We want to find which of 11 films that contain oxygen has an electron affinity of 2.45 eV, within 0.10 eV. We calculate the electron affinity for one candidate at a time with PBEsol in VASP. The following table shows the band gap of the candidates, which earlier calculations provide.

```
candidate        crystal structure                    film  band gap (eV)
LiSiNO(100)                 Pca2_1                  10.4 Å          3.589
Ba2LaNbO6(010)                C2/m                  12.1 Å          2.612
Mg2Pt3O8(0001)                R-3m                  14.5 Å          1.293
Mg4ZnO5(001)                  Immm                   7.5 Å          1.542
SrSb2O6(10-11)               P-31m                   7.0 Å          2.232
Cd2As2O7(110)                 C2/m                  10.9 Å          1.949
NaIO4(001)                  I4_1/a                   5.9 Å          2.315
SrAs2O6(11-20)               P-31m                   7.4 Å          2.502
SrMgTi2O6(0001)                  –  9 Å, Sr at the surface          2.484
YPO4(100)                        –  10 Å, O at the surface          4.986
NaSbO2(001)                   C2/c                   6.6 Å          1.523
```

For films that contain oxygen, earlier results link a larger band gap to a smaller electron affinity in most cases, and this guides the choice.

We start with SrAs2O6(11-20), whose electron affinity comes out at 4.70 eV. With the result above the target, we turn to a larger band gap. The candidate LiSiNO(100) has a band gap of 3.589 eV and gives 2.45 eV. The search stops here, after two runs, because this crystal meets the target closely enough.